**Finding the share of Hg replaced by Zn that gives CdHg3S4 (P-43m) a desired density**

At which share of Hg replaced by Zn does the density of CdHg3S4 (P-43m) come to 5.163 g/cm³, within 0.100 g/cm³? We settle this by calculations with PBE in VASP. Calculations are available only at the following settings: 0, 33.3, 66.7 and 100 %.

The search opens with a run at 100 %, which gives 4.206 g/cm³. The opening run was placed at the edge of the range of settings. Its result fell short of the target, which leaves only the settings on one side to explore. Moving to 33.3 % gives 5.897 g/cm³. The last two runs, joined by a straight line, suggest about 62 %. We therefore try 66.7 %, the nearest available setting, which gives 5.128 g/cm³. Since this agrees with 5.163 g/cm³ within the tolerance, the search is complete after three runs.